# Finding the biaxial strain in the (11-20) plane that gives AlGaO3 (R32) the wanted density

I want to know at which biaxial strain in the (11-20) plane the density of AlGaO3 (R32) comes to 5.36 g/cm³, within 0.02 g/cm³. To find out, I run MACE-MPA-0 calculations in MACE 0.3.16. For this question, I am limited to -3.6, -2.4, -1.2 and 0 %.

A run at -3.6 % comes first, and it yields 5.39 g/cm³. My result is too high at this point. Since stretching a crystal usually lowers its density, the next setting should be -2.4 %. It gives 5.30 g/cm³. I have to stop here without a setting that works. The target, 5.36 g/cm³, falls between the results for -3.6 % and -2.4 %, and these are adjacent settings. The nearer result belongs to -3.6 % (5.39 g/cm³). Linear interpolation gives about -3.2 % for the target.